The question was at which strain along [110] under uniaxial stress the uniaxial stress of BN (zinc blende) reaches -17.7 GPa, within 2.0 GPa. It was answered by calculations with MACE-MPA-0+D3(BJ) in MACE. Runs can only be carried out at the following settings: -2.4, -1.2, +1.2 and +2.4 %.

A value of -8.4 GPa was obtained from the first run, at -1.2 %. It is known that more stretching needs more tensile stress. With the current value too high, the search was therefore moved to -2.4 %, where -17.0 GPa was found. This agrees with the target of -17.7 GPa within the tolerance. In total, two runs were made.